For MnTl4SnF12 (R-3m) I look for the biaxial strain in the (0001) plane that brings the effective electron mass to 4.49 mₑ within 0.01 mₑ. The runs are r2SCAN calculations done in VASP. Only the settings -1, -0.5, 0, +0.5 and +1 % are open to calculation.

The run at +1 % comes first and gives 4.70 mₑ. I began at an extreme setting, and the value came out too high. That leaves the settings on a single side, and of these I take 0 % next. The result is 4.60 mₑ.

From the last two runs, a straight line points to about -1.10 %. At -1 %, the nearest available setting, the result is 4.49 mₑ. This result lies close enough to 4.49 mₑ, and the search ends after three runs.